Using PW91 in SIESTA, we look for the biaxial strain in the (001) plane that brings the volume per atom of NiCu2O4 (Imma) to 10.13 Å³, with a tolerance of 0.01 Å³. The available settings are limited to -1.5, -1, -0.5 and 0 %.

The first run, at 0 %, gives 10.16 Å³. Our current value is too high, and stretching a crystal usually gives it more volume. The search therefore moves to −1 %, which gives 10.10 Å³. The last two runs, joined by a straight line, put the target at roughly −0.50 %. At −0.5 %, the closest setting to that, the result is 10.13 Å³. The search is complete after three runs. The setting −0.5 % gives 10.13 Å³, which meets the target of 10.13 Å³.